This search looks for the share of Te replaced by Se at which the volume per atom of Te (Pm-3m) equals 29.08 Å³, with a tolerance of 0.50 Å³. The calculations are done with PBEsol in SIESTA 5.4.2. Only the settings 0, 25, 50, 75 and 100 % can be computed.

Starting at 100 %, the calculation returns 22.25 Å³. A value too low at the extreme setting leaves settings on one side only. Of these, 50 % comes next. Its result is 26.83 Å³. A linear estimate from the last two results puts the target near 25 %. The closest setting available, 25 %, gives 29.21 Å³. The search ends here, after three runs. The result is within the tolerance.